### Dependence of the density of ZnGeAs2 (I-42d) on biaxial strain in the (001) plane

Calculations with SevenNet-l3i5, performed in SevenNet, were used to establish at which biaxial strain in the (001) plane the density of ZnGeAs2 (I-42d) came to 5.007 g/cm³ within a tolerance of 0.008 g/cm³. The calculations were restricted to 0, +1.5, +3 and +4.5 %, and no other settings were available.

The initial setting was 0 %, for which 5.070 g/cm³ was obtained. The current value was too high, and because stretching a crystal usually lowers its density, the search turned to the side this implied. At +1.5 % the result was 5.013 g/cm³. This value satisfied the tolerance set for the target, and the search finished after two runs in total.